At which biaxial strain in the (001) plane does the volume per atom of Zn2SiGeN4 (Pc) come to 11.141 Å³, give or take 0.020 Å³? We answer this with SevenNet-0 runs in SevenNet. The available settings are limited to 0, +0.75, +1.5 and +2.25 %, and the answer must be sought among these.

First run at +1.5 %: 11.347 Å³. With the value too high and knowing that stretching a crystal usually gives it more volume, we step over to 0 %. That run gives 11.141 Å³. That matches 11.141 Å³ within the tolerance. Search finished.